Target: a volume per atom of 13.502 Å³ for Sr2ZrSnO6 (P4/mmm), within 0.040 Å³, set by pressure. Runs use PET-OMat-S in UPET. Settings other than 0, 3, 6 and 9 GPa are not available.

At 0 GPa, the first result is 14.233 Å³. The current value is too high. It is known that pressure lowers the volume per atom, so the search moves to 3 GPa and obtains 13.958 Å³. By a straight line through the last two results, the target lies at about 8.0 GPa. Run at the nearest setting, 9 GPa: 13.485 Å³. This meets the target within the tolerance, and no further runs are needed.

The following table collects each run described, in chronological order.

| pressure (GPa) | volume per atom (Å³) |
|---|---|
| 0 | 14.233 |
| 3 | 13.958 |
| 9 | 13.485 |